**Finding the strain along [100] under uniaxial stress at which MgSiO3 (Pnma) reached a chosen effective hole mass**

I wanted to know at which strain along [100] under uniaxial stress the effective hole mass of MgSiO3 (Pnma) would come to 1.787 mₑ, within 0.004 mₑ. This was worked out with mBJ calculations in VASP 6.6.1. The crystal structures used here had been relaxed beforehand with PBEsol. We were able to run the calculations at -0.75, 0, +0.75 and +1.5 % and at no other settings.

The first setting tried was 0 %, and the result was 1.732 mₑ. The value was below the target. Since one run could not show the direction, a second run was made at +1.5 %, which gave 1.706 mₑ. Since the last step went in the wrong direction, the next run was made on the other side, at −0.75 %, and gave 1.786 mₑ. This met the target: at −0.75 %, the value was 1.786 mₑ, after three runs in total.